Which share of Na replaced by Li gives Na4AgBr2Cl3 (Immm) a lattice parameter a of 3.90 Å, within 0.01 Å? Runs with PBEsol in SIESTA are used to find it. Runs are available only at 0, 25, 50, 75 and 100 %.

The first run, at 75 %, gives 3.83 Å.
The value falls short of the target. With only one run the direction is unclear. At 100 %, the second run gives 3.77 Å.
A straight line through the last two results meets the target near 46 %. The run at 50 % gives 3.90 Å.
This value lies close enough to the target of 3.90 Å. The search is complete.